I sought, among 11 films with (100) faces, a crystal with an ionisation energy of 7.1 eV within 0.2 eV. The ionisation energy was computed with HSE06@PBE in GPAW, one candidate at a time. The atomic positions and cell shapes are those obtained by an earlier relaxation with PBEsol.

Earlier calculations provide the band gap of every candidate, and I collect them here.

```
candidate        crystal structure             film  band gap (eV)
Ag3PS4(100)                 Pmn2_1            7.5 Å          3.263
NbGaO4(100)                   C2/m           17.9 Å          5.372
BaZnAsF(100)                P4/nmm            6.3 Å          1.261
BaTa2O6(100)                  Pbam           12.2 Å          4.558
Zn2GeSn2O8(100)               C2/m            5.2 Å          3.857
RbTlO(100)                  P4/nmm           10.2 Å          1.047
NbAlO4(100)                   C2/m           17.4 Å          5.211
InAlN2(100)                 Pmn2_1            9.9 Å          2.418
ZnCl2(100)                  Pna2_1            6.4 Å          5.943
Si5Ge(100)                   I-4m2  7.7 Å, H-capped          1.878
K2PtH4(100)                 I4/mmm           11.3 Å          3.743
```

In earlier results for films with (100) faces, the band gap and the ionisation energy have mostly risen together, a larger band gap going with a higher ionisation energy. I follow this trend in picking the next candidate.

1. The first candidate is Si5Ge(100), with an ionisation energy of 5.1 eV.
2. The result is below the target. Moving to a larger band gap, I took K2PtH4(100), at 3.743 eV, which gives 5.8 eV.
3. Since the value falls short of the target, the next candidate should have a larger band gap. I chose NbAlO4(100) (5.211 eV) and obtained 8.9 eV.
4. A straight line through the last two results puts the target at a band gap of about 4.359 eV. Of the remaining candidates, BaTa2O6(100) comes nearest, at 4.558 eV, and it gives 7.0 eV.

The search is over: this is the crystal that meets the target of 7.1 eV.